Searching crystals of 5 elements for a wanted volume per atom

We search 12 crystals of 5 elements for one whose volume per atom equals 12.63 Å³ within 0.70 Å³. Each candidate in turn gets a calculation with PBEsol in GPAW 26.7.0.

The following table shows the mean atomic mass, known in advance for every candidate.

```
candidate	mean atomic mass (u)
Ti3Co2NiSi2Ge (Pm)	50
NaLaHfTiO6 (F-43m)	48
InNi6SnBiSb (Pmm2)	92
BaZrNbPbO6 (F-43m)	62
Sc2GeTe2SeS (Imm2)	76
Sr3LaTaAl3O12 (Amm2)	43
BaCaHfSnO6 (I-4)	57
NaSc2AgTe2Se2 (P4/mmm)	79
Cs2SnPbIBr5 (Pmmm)	112
NbSi2Sn2PbC2 (Pm)	77
K4AgAuSbAs (Cm)	82
LiZnPTeSe3 (P1)	67
```

To choose among the candidates, the search uses what earlier results show for crystals of 5 elements, namely that a higher mean atomic mass mostly comes with a larger volume per atom.

The search starts with NbSi2Sn2PbC2, whose volume per atom comes out as 17.53 Å³. A lower mean atomic mass should bring the value down, so we try LiZnPTeSe3 (67 u) and find 25.64 Å³. Against the rule of thumb, LiZnPTeSe3 takes us further from the target. The mean atomic mass does not decide the outcome alone. A lower mean atomic mass should bring the value down, so we try Sr3LaTaAl3O12 (43 u) and find 11.47 Å³. A straight line through the last two results puts the target at a mean atomic mass of about 45 u. Among the crystals left, NaLaHfTiO6 comes nearest with 48 u, and it gives 12.55 Å³. With this result, the search has found the crystal it needs.